Biaxial strain in the (110) plane needed for a given density in ZrO2 (I4_1/amd)

Search over biaxial strain in the (110) plane for ZrO2 (I4_1/amd). Target density: 5.024 g/cm³ ± 0.006 g/cm³. Method LDA, program CP2K. We can compute at -3, -2, -1 and 0 %, and at no setting in between.

First run at 0 % gives 4.912 g/cm³. As stretching a crystal usually lowers its density, a value that is too low calls for a step toward -1 %. That run gives 4.947 g/cm³. The last two runs put the target at about -3.2 % on a straight line. The closest setting, -3 %, gives 5.024 g/cm³. This result is close enough to 5.024 g/cm³, and the search ends.